Mean nearest-neighbour distance among crystals of space group P2/c

Calculations with PET-MAD-S 1.6 in UPET 0.3.1 are made, one candidate after another, to find which of 11 crystals of space group P2/c reaches a mean nearest-neighbour distance of 2.828 Å within 0.040 Å. Known in advance for all candidates is the mean atomic mass, as listed here:

\begin{tabular}{lr}
\hline
candidate & mean atomic mass (u) \\
\hline
YNbO4 & 41 \\
AlAgMo2O8 & 38 \\
CsSbSe2 & 103 \\
GeSn & 96 \\
KSbSe2 & 80 \\
VInO4 & 38 \\
LuTaO4 & 70 \\
ZrHfO4 & 56 \\
HfTiO4 & 48 \\
ZrTiO4 & 34 \\
TiSiGe & 50 \\
\hline
\end{tabular}

The choice follows a trend seen in earlier results for crystals of space group P2/c, in which a higher mean atomic mass mostly goes with a larger mean nearest-neighbour distance.

1. Starting with AlAgMo2O8, one obtains a mean nearest-neighbour distance of 1.847 Å.
2. Since the value is too low, GeSn is calculated next, its mean atomic mass (96 u) being higher. The result is 2.746 Å.
3. A straight line through the preceding two results points to a mean atomic mass of about 101 u. The candidate nearest this value is CsSbSe2 (103 u), for which 2.822 Å is obtained.

Its value lies within the tolerance, and this crystal is accordingly the one that was sought. The search required three runs.